Search for the pressure that gives La2ScAlO6 (P4/mmm) a target lattice parameter c

At which pressure does La2ScAlO6 (P4/mmm) have a lattice parameter c of 7.7491 Å? A deviation of up to 0.0040 Å is accepted. The search uses PBE calculations run in VASP 6.6.1. Only the settings 0, 2, 4 and 6 GPa are available for runs.

At 0 GPa, the first run gives 7.8073 Å. The last result was too high. It follows from physics that pressure usually shortens the lattice parameters. The search accordingly proceeds to 4 GPa. The run gives 7.7514 Å. The target of 7.7491 Å is met within the tolerance. The search stops here.